# Tuning the Fermi velocity of PtSn (NiAs type) by pressure

The goal is a Fermi velocity of 10.15 ×10⁵ m/s for PtSn (NiAs type), within 0.02 ×10⁵ m/s. We vary the pressure and calculate with LDA in Quantum ESPRESSO. Calculations are available only at 0, 2, 4 and 6 GPa.

Run one uses 0 GPa and gives 9.81 ×10⁵ m/s. The search began at an end of the available settings. That result falls short of the target. The next candidate is 4 GPa, on the only side left. It yields 10.04 ×10⁵ m/s. A straight line through the last two points meets the target near 5.9 GPa. We take 6 GPa, the nearest setting, which gives 10.15 ×10⁵ m/s. The tolerance is met, and the search ends here.

The following table gives every run in sequence.

| pressure (GPa) | mean Fermi velocity (×10⁵ m/s) |
|---|---|
| 0 | 9.81 |
| 4 | 10.04 |
| 6 | 10.15 |